Using VASP and PBE, we look for the biaxial strain in the (001) plane at which the calculated strain normal to the plane of Pt3IrSi4 (Pm) equals 1.57 %, allowing a deviation of 0.30 %. For this task, the runs have been set up at -3, -1.5, +1.5 and +3 % and at no other settings.

We begin with a run at +1.5 %, which gives -1.30 %. Our current result is too low, and we know that a crystal that is stretched in a plane usually gets thinner across it. This tells us which side of the range to search, and the next run, with -3 %, gives 2.88 %. The linear estimate based on the last two runs is about -1.6 %. Since -1.5 % is the nearest setting we have, we run there and find 1.39 %. The value 1.39 % at -1.5 % meets the target, so we stop here, having made three runs.